Using PBEsol in the unnamed code, we look for the biaxial strain in the (010) plane that gives Fe3Co2Ni2 (Cm) a maximum atomic spin moment of 2.69 μB, within 0.01 μB. Only a discrete set of settings can be examined here, namely 0, +1.5, +3 and +4.5 %.

A first calculation at +1.5 % yields 2.62 μB. This is too low, and a single run does not tell us in which direction to move, so a second run is made at +3 %. It gives 2.66 μB. A straight line through the last two points meets the target at about +4.1 %. The nearest available setting, +4.5 %, yields 2.69 μB. The result meets the target of 2.69 μB within the tolerance, which ends the search after three runs.